Looking for the biaxial strain in the (001) plane that puts the in-plane stress of SiGe4Sn3 (Cm) at -0.5 GPa to within 0.1 GPa, using PBE calculations in the unnamed plane-wave code. The available settings are limited to -1, -0.5, +0.5 and +1 %, and the answer must be sought among these.

We started at +0.5 % and got 0.5 GPa.

With the value too high and knowing that more stretching needs more tensile stress, we step over to -1 %. That run gives -1.0 GPa.

Going by a linear estimate, about -0.50 %. The nearest setting is -0.5 %, giving -0.5 GPa.

That matches -0.5 GPa within the tolerance. Search finished.

All runs so far, in the order we ran them:

```
strain (%),in-plane stress (GPa)
0.5,0.5
-1,-1.0
-0.5,-0.5
```